ZrHf2TiN4 (P2/m): setting the mean nearest-neighbour distance by biaxial strain in the (001) plane

At which biaxial strain in the (001) plane does the mean nearest-neighbour distance of ZrHf2TiN4 (P2/m) reach 2.2494 Å, within 0.0020 Å? Calculations with PBE in VASP 6.6.1 answer this. Runs are possible only at -1, 0, +1 and +2 %.

The search begins at 0 %, with a result of 2.2343 Å. The value so far is too low. Since stretching a crystal usually moves its atoms apart, the next run moves to +1 %, which gives 2.2437 Å. From the last two results, a straight line suggests roughly +1.6 %. The nearest choice is +2 %, which gives 2.2529 Å. Between +1 % and +2 % lies the target, 2.2494 Å, but neither of these neighbouring settings comes within the tolerance. +2 % gives the closest result, 2.2529 Å. Interpolating linearly between the two results gives an estimate of about +1.6 %.

For reference, every run from the steps above is collected here, in order.

\begin{tabular}{lr}
\hline
strain (\%) & mean nearest-neighbour distance (Å) \\
\hline
0 & 2.2343 \\
1 & 2.2437 \\
2 & 2.2529 \\
\hline
\end{tabular}